Which pressure brings the lattice parameter b of Cu3Ir (Cmmm) to 4.278 Å within 0.003 Å? Runs with LDA in SIESTA answer this. Calculations exist for 0, 4, 8 and 12 GPa and for no other settings.

The first run, at 0 GPa, gives 4.319 Å. Because pressure usually shortens the lattice parameters, a result that is too high calls for a move toward 8 GPa. That run gives 4.278 Å. This is within the tolerance, so the search ends.